Which share of Y replaced by Ni gives YAl (CsCl type) a volume per atom of 15.251 Å³, to within 0.600 Å³? Calculations with r2SCAN in VASP 6.6.1 are used to find out. Consider only 0, 25, 50, 75 and 100 %, since runs at any other setting are not possible here.

A first calculation at 0 % gives 23.353 Å³.

The first value is too high, and it was obtained at an end of the range. Only one direction is left. Setting 25 % gives 21.127 Å³.

A straight line through the last two runs reaches the target at about 91 %. The nearest available setting is 100 %, which gives 11.714 Å³.

From the last two runs, a linear estimate gives 72 %. The run at the nearest setting, 75 %, yields 14.877 Å³.

The value is accepted. In total, four runs were made.